# Crystal selection by band gap among crystals of three elements

This search determines which of 12 crystals of three elements reaches a band gap of 3.188 eV within 0.200 eV. The band gap is obtained with HSE06 in the unnamed plane-wave code, for one candidate per run. Atomic positions and cell parameters were taken from a preceding PBEsol relaxation.

Candidates and their known mean atomic mass:

| candidate | structure | mean atomic mass (u) |
|---|---|---|
| MnNiSi | P6_3/mmc | 47 |
| InAlN2 | P3m1 | 42 |
| TiSnO4 | Cmmm | 38 |
| TiFeTe4 | P2/m | 102 |
| YNbO4 | P-4m2 | 41 |
| LiCoO2 | R-3m | 24 |
| MgTa2O6 | Amm2 | 54 |
| ZrCrN2 | P-3m1 | 43 |
| CrMo3N4 | P-6m2 | 49 |
| K2Na3Cl5 | I4/mmm | 32 |
| ScGa3O6 | Cm | 35 |
| Al4GaN5 | R3m | 25 |

The choice is guided by earlier results for crystals of three elements: in these, the band gap is mostly smaller where the mean atomic mass is higher.

1. The search begins with ZrCrN2, which gives 0.000 eV.
2. To raise the result, LiCoO2 is chosen, whose mean atomic mass is lower (24 u). Its value is 4.257 eV.
3. Linear estimate: target at mean atomic mass ≈ 29 u. Nearest remaining candidate: K2Na3Cl5, mean atomic mass 32 u. Result: 6.314 eV.
4. K2Na3Cl5 moves the result in the wrong direction. The rule based on mean atomic mass does not hold in this case, and the search is continued. To lower the result, InAlN2 is chosen, whose mean atomic mass is higher (42 u). Its value is 1.730 eV.
5. Assuming a linear relation between the last two points gives 39 u. The remaining candidate closest to this in mean atomic mass is TiSnO4 (38 u). Its value is 3.418 eV.
6. To lower the result, YNbO4 is chosen, whose mean atomic mass is higher (41 u). Its value is 3.159 eV.

This crystal meets the criterion, which concludes the search.